## A screen of crystals of four elements by maximum zone-centre phonon frequency without LO shift

The goal was to find, among 14 crystals of four elements, a crystal with a maximum zone-centre phonon frequency without LO shift of 353 cm⁻¹, give or take 20 cm⁻¹. Candidates were calculated one by one with PBEsol in VASP 6.6.1. Previous calculations supplied the starting point, namely the mean nearest-neighbour distance of each candidate, listed here.

```
candidate	structure	mean nearest-neighbour distance (Å)
InBAsP	P3m1	2.148
BaZnC2O6	R-3m	1.532
Ba2SnPbO6	Fm-3m	2.248
AlPb2SbO6	P4/mmm	2.087
NaLaHf2O6	I-42m	2.155
CsRbHfI6	F-43m	3.098
Sr2TaBiO6	Pmm2	2.089
AlGaInAs3	P3m1	2.497
AlIn2P2N	Imm2	2.272
MgZn3HgS5	R3m	2.354
Cs2AgAsCl6	P4/mmm	2.710
KTi2BiO6	I-42m	2.075
MgAlGaO4	Imma	1.941
Al4SbAsP2	P-42m	2.438
```

Among crystals of four elements, a larger mean nearest-neighbour distance had mostly gone together with a lower maximum zone-centre phonon frequency without LO shift in earlier results. The search made use of this. The calculation for Sr2TaBiO6, the first candidate, gave 776 cm⁻¹. Too high, and the search moved to a larger mean nearest-neighbour distance, choosing AlGaInAs3 (2.497 Å), which gave 359 cm⁻¹. With that result, the search had found its crystal after two runs.